The aim is to find which of 8 crystals that contain nickel has an elastic constant C44 of 4.7 GPa, to within 0.4 GPa. The elastic constant C44 is calculated for one candidate at a time with rVV10 in the unnamed plane-wave code. Earlier calculations give the following values of mean nearest-neighbour distance for the candidates.

```
candidate         mean nearest-neighbour distance (Å)
NiSe2 (P6_3mc)                                  2.427
NiH2O2 (P-3m1)                                  1.200
NiIClO8 (R3)                                    1.679
NiPtO4 (P-3m1)                                  1.998
NiO2 (CdI2 type)                                1.896
NiCl2 (R-3m)                                    2.420
NiS2 (P6_3mc)                                   2.288
NiO2 (P6_3mc)                                   1.895
```

The choice is guided by earlier results for crystals that contain nickel, in which a larger mean nearest-neighbour distance usually accompanies a lower elastic constant C44.

The search starts with NiH2O2, which gives 32.3 GPa. The result lies above the target. The next choice, NiCl2, has a larger mean nearest-neighbour distance of 2.420 Å and gives 6.6 GPa. Since the result is above the target, NiSe2 is chosen next for its larger mean nearest-neighbour distance of 2.427 Å. Its result is 4.6 GPa. The result is within tolerance of the target, which identifies this as the crystal sought.